At which strain along [11-20] under uniaxial stress does the density of Al2InCuO4 (P-6m2) reach 5.708 g/cm³, within 0.004 g/cm³? We answer this with calculations using r2SCAN in VASP. Runs are available at -2.25, -1.5, -0.75 and 0 % and at no other settings.

The first run, at 0 %, gives 5.682 g/cm³. It helps to recall that stretching a crystal usually lowers its density. With the value too low, this points us toward -1.5 %, which gives 5.737 g/cm³.

The straight line through our last two points crosses the target near -0.71 %. Running at -0.75 %, the closest setting, gives 5.709 g/cm³. That is within the tolerance, and no further runs are needed.

The table below lists every run described above, in the order in which it was made.

```
strain (%)  density (g/cm³)
0                     5.682
-1.5                  5.737
-0.75                 5.709
```